Selection of a crystal by volume per atom from crystals that contain fluorine

Target: a volume per atom of 13.827 Å³, within 0.300 Å³, among 10 crystals that contain fluorine. Each candidate is calculated in turn with LDA in VASP 6.6.1. The table lists the known mean atomic mass of every candidate.

```
candidate         structure  mean atomic mass (u)
Cs2InBiF6             Fm-3m                 70.36
KHgCO3F               P-6m2                 45.53
CsKWF6             P4_2/mmc                 52.20
CsSrF3     cubic perovskite                 55.50
Cs2TlBiF6             Fm-3m                 79.32
VOF                    R-3m                 28.65
K2SiF6                Fm-3m                 24.47
Cs2ZrF6               P-3m1                 52.34
ScF3                   R-3c                 25.49
CdHgPF                P-6m2                 90.74
```

Earlier results for crystals that contain fluorine show that those with a higher mean atomic mass mostly have a larger volume per atom, which guides the choice. Cs2InBiF6 comes first and gives 21.031 Å³. To lower the result, VOF is chosen for its lower mean atomic mass of 28.65 u. It gives 9.128 Å³. A straight line through the last two points meets the target at a mean atomic mass of about 45.12 u, so KHgCO3F (45.53 u) is next. It gives 13.992 Å³. The result meets the target of 13.827 Å³ within tolerance, and the search ends with this crystal after three runs.